**Finding the pressure that gives YCl3 (P6_3/m) a target density**

The aim of this search is to find the pressure at which the density of YCl3 (P6_3/m) reaches 3.69 g/cm³, within 0.01 g/cm³. Each run is a PBEsol calculation in VASP. Calculations are possible at 0, 1, 2 and 3 GPa. Settings in between these values are not covered.

At 3 GPa, the first calculation gives 3.76 g/cm³.

The current result is too high. Since pressure raises the density, the next setting is chosen on the side that corrects this, which is 2 GPa. It gives 3.69 g/cm³. This value matches 3.69 g/cm³ within the tolerance, which ends the search.